We looked for a crystal with a surface energy of 0.25 J/m², within 0.03 J/m², among 10 films that contain hafnium. Each candidate was calculated in turn with CHGNet 0.3.0 in the chgnet package.

Previous calculations supplied the mean nearest-neighbour distance of all candidates, which are set out in the following table.

```
candidate         crystal structure    film  mean nearest-neighbour distance (Å)
HfTiO4(100)                      C2   9.7 Å                                1.902
Hf2NiCu(010)                   Amm2   8.1 Å                                2.570
HfO2(100)                  P4_2/nmc   7.1 Å                                2.021
Hf2TiN3(001)                   Immm   4.7 Å                                2.136
HfPdSi(010)                    Pnma   3.8 Å                                2.553
HfAl2PbO6(11-20)              P-3m1   3.5 Å                                1.901
HfTaN2(11-20)                 P-6m2   4.5 Å                                2.096
HfWO4(010)                     Cmmm  14.0 Å                                2.039
Hf3Si2(101)                  P4/mbm   4.8 Å                                2.635
HfSnO4(100)                    Cmmm  13.5 Å                                2.041
```

The selection was guided by earlier results for films that contain hafnium, in which the surface energy was mostly higher where the mean nearest-neighbour distance was larger.

A first calculation, for HfSnO4(100), gave a surface energy of 0.84 J/m².

The result exceeded the target, and a candidate with a smaller mean nearest-neighbour distance was chosen, HfAl2PbO6(11-20) at 1.901 Å. This gave 0.26 J/m².

This crystal matched the target, and the search was complete after two runs.